Among 13 crystals that contain tin, a crystal is sought whose band gap lies within 0.20 eV of 6.24 eV. The band gap is obtained candidate by candidate from PBE0 calculations in VASP 6.6.1. Before the present calculations, PBE+D3(BJ) had been used to relax the crystal structures. For all candidates the mean atomic mass is available in advance. The values are as follows.

| candidate | mean atomic mass (u) |
|---|---|
| ZrSnCl8 (P2) | 49.4 |
| TiSnF8 (Cmmm) | 31.9 |
| SnCl4 (P2/c) | 52.1 |
| ZrSnSe3S (P3m1) | 79.8 |
| TiSn3Se6S2 (P3m1) | 78.5 |
| ZrSnSe4 (P3m1) | 87.6 |
| HfSnSe3S (P3m1) | 94.4 |
| HfSn3Te8 (P-3m1) | 129.6 |
| ZrSnS4 (P3m1) | 56.4 |
| SnF4 (P2/c) | 38.9 |
| SnSeS (C2/m) | 76.6 |
| Sn2CO2 (I-4m2) | 56.3 |
| PtSnS4 (P2/m) | 73.7 |

For crystals that contain tin, a higher mean atomic mass has mostly been accompanied by a smaller band gap in earlier results. This relation is used to direct the search.

1. The first candidate is ZrSnSe3S, whose band gap comes out as 1.76 eV.
2. The result lies below the target. Accordingly, TiSnF8 was selected, whose mean atomic mass of 31.9 u is lower. Its calculation yielded 6.57 eV.
3. From a linear estimate through the last two points, a mean atomic mass of about 35.2 u is expected to meet the target. SnF4, with 38.9 u, lies closest, and it gave 6.32 eV.

This crystal is therefore the one sought, and the search is concluded after three runs.